For VNiPt (C2/c), the biaxial strain in the (001) plane is varied until the volume per atom reaches 12.84 Å³ within 0.03 Å³. Each run is a PBEsol calculation in VASP. Results are available for -1.2, 0, +1.2 and +2.4 %, and nowhere in between.

A first calculation at 0 % yields 12.65 Å³.

So far the result is too low, and stretching a crystal usually gives it more volume. This points to +2.4 % as the next setting. It gives 13.07 Å³.

Drawing a straight line through the last two results puts the target near +1.1 %. The closest setting on offer, +1.2 %, gives 12.86 Å³.

With the target of 12.84 Å³ met within the tolerance, the search ends.